### The band gap of AlGa6SbAs6 (Cm) as a function of pressure: work so far

For AlGa6SbAs6 (Cm), the task is to tune the pressure until the band gap is 0.745 eV, within 0.020 eV. Each setting is calculated with LDA in SIESTA. Only the settings 0, 1, 2 and 4 GPa are available for runs.

At 0 GPa, the starting point, the result is 0.340 eV. The first run already used the setting at the end of the range, and its value came out too low. Only settings on one side remain, so the next run used 2 GPa, which gave 0.543 eV. Taking a straight line through the last two runs, we expect the target near 4.0 GPa. The run at 4 GPa, the nearest setting available, gives 0.731 eV. That meets the target of 0.745 eV within the tolerance, which ends the search after three runs.